Finding the share of Ge replaced by Si that gives Ge3N4 (P31c) a chosen mean nearest-neighbour distance

For Ge3N4 (P31c), we look for the share of Ge replaced by Si that gives a mean nearest-neighbour distance of 1.7362 Å, to within 0.0020 Å. Each run is an LDA calculation in the unnamed code. Only the settings 0, 25, 66.7, 75 and 100 % are open to calculation, and no values in between can be tried.

At 25 %, the starting point, the result is 1.7693 Å.

We are above the target, and one run cannot show the way. A second run, at 66.7 %, gives 1.7353 Å.

That is close enough to the target of 1.7362 Å, so we stop.

Between the runs, interpolation gives about 65.60 % as the setting for exactly 1.7362 Å.